Calculations with SevenNet-l3i5+D3(BJ) in SevenNet 0.13.0 are used to find the biaxial strain in the (0001) plane at which the minimum optical phonon frequency of Cd2SeS (R3m) matches 28 cm⁻¹, with a tolerance of 1 cm⁻¹. Runs were possible at -3, -2, -1 and 0 % only, and the discussion below is confined to these settings.

The first calculation, at 0 %, gives 33 cm⁻¹.
With the initial run placed at the end of the range and its result lying above the target, every remaining candidate setting lies on a single side. Of these, -1 % is taken next, and it gives 31 cm⁻¹.
The previous step brought the value closer to the target without reaching it. Continuing in the same direction, a run at -2 % yields 28 cm⁻¹.
The result agrees with the target of 28 cm⁻¹ to within the tolerance, so no further runs are required.

The table that follows records each run in turn, from the first to the last.

| strain (%) | min. optical phonon at Γ (cm⁻¹) |
|---|---|
| 0 | 33 |
| -1 | 31 |
| -2 | 28 |